Using PBE+D3(BJ) in VASP, calculate the mean nearest-neighbour distance of 10 crystals of space group Pm that contain selenium one by one until one comes to 2.5047 Å within 0.0080 Å. Before starting, the mean atomic mass of each crystal is available, as follows.

| candidate | mean atomic mass (u) |
|---|---|
| HfSn3SeS7 | 70 |
| NbSnSeS3 | 64 |
| GaInSe2 | 86 |
| Nb3MoTe3Se2S3 | 84 |
| WMo3Te7Se | 120 |
| Bi4Sb3AsTe6Se6 | 126 |
| Sb8SeS11 | 70 |
| Sb8Se3S9 | 75 |
| Re4Te5Se3 | 135 |
| NbMo3Se5S3 | 73 |

Within crystals of space group Pm that contain selenium, earlier results suggest that a higher mean atomic mass mostly means a larger mean nearest-neighbour distance. Candidates picked with that in mind.

Started with WMo3Te7Se. Its mean nearest-neighbour distance comes out at 2.7077 Å. Result above target. Next candidate Nb3MoTe3Se2S3, whose mean atomic mass of 84 u is lower. It gives 2.5448 Å. Linear estimate from the last two results: target near a mean atomic mass of 75 u. Closest remaining candidate is Sb8Se3S9 (75 u). Result: 2.5665 Å. The result for Sb8Se3S9 moved away from the target, against the rule of thumb, so mean atomic mass is not all that counts. Carrying on. Going to a lower mean atomic mass because the value is too high: NbSnSeS3, mean atomic mass 64 u, result 2.5051 Å. This crystal meets the target of 2.5047 Å. Search ended after four runs.